To find the strain along [0001] under uniaxial stress at which FeNi2Pd (R3m) had a Fermi velocity of 2.613 ×10⁵ m/s, within 0.005 ×10⁵ m/s, a series of PBEsol calculations was run in VASP. Runs were possible at -3, -2, -1 and 0 % and at no intermediate or further settings.

A first run was made at 0 % and gave 2.649 ×10⁵ m/s. Since the first run was at the limit of the range and gave too high a value, every remaining candidate lay on one side of it. The following run used −1 % and returned 2.628 ×10⁵ m/s. A linear estimate from the last two runs put the target at about −1.7 %, so the next run was made at the nearest available setting, −2 %. It gave 2.603 ×10⁵ m/s. For −2 % and −1 %, two neighbouring settings, the results enclosed the target of 2.613 ×10⁵ m/s without either coming within the tolerance. I therefore recorded −2 % as the closest, with 2.603 ×10⁵ m/s. Along a straight line between the two results, the target was reached at about −1.6 %.